This page records a search for the biaxial strain in the (100) plane that brings the strain normal to the plane of TiO2 (rutile) to -1.35 % (tolerance 0.10 %), using rigid-ion Morse in LAMMPS. Runs are possible at -1.5, -0.75, +0.75 and +1.5 % and at no other settings.

First run: +0.75 %, result -0.64 %.

The result so far is too high. Since a crystal that is stretched in a plane usually gets thinner across it, I moved to +1.5 %, which gives -1.29 %.

That is within the tolerance, so the search ends here.